The volume per atom of Al2PtIr (P4/mmm) depends on the biaxial strain in the (001) plane. We look for the biaxial strain in the (001) plane at which it equals 14.397 Å³, within 0.009 Å³. All runs use PBE in GPAW 26.7.0. Runs are possible only at the settings 0, +1, +2 and +3 %.

We begin at 0 %. The result is 14.318 Å³. Physics helps here: stretching a crystal usually gives it more volume. The current value is too low. So we move to +2 %. Its result is 14.458 Å³. We draw a straight line through the last two results. It meets the target near +1.1 %. We run at +1 %, the closest setting, and get 14.397 Å³. This is within the tolerance. The search ends here.

Here are all the runs in a single table. The rows follow the sequence of the work.

| strain (%) | volume per atom (Å³) |
|---|---|
| 0 | 14.318 |
| 2 | 14.458 |
| 1 | 14.397 |